This section reports on a search for the biaxial strain in the (001) plane at which ZrTi2PtSi4 (Pm) attains a mean nearest-neighbour distance of 2.4789 Å, with a tolerance of 0.0020 Å. All runs use PBEsol in VASP 6.6.1. The runs are restricted to -0.8, 0, +0.8 and +1.6 %, and no other settings are available.

The initial run was made at −0.8 % and produced 2.4665 Å.
Because stretching a crystal usually moves its atoms apart, a value that is too low indicates which side of the range to pursue. The run at 0 % was chosen on that basis and yields 2.4788 Å.
This value agrees with the target of 2.4789 Å within the tolerance, and the search ends here.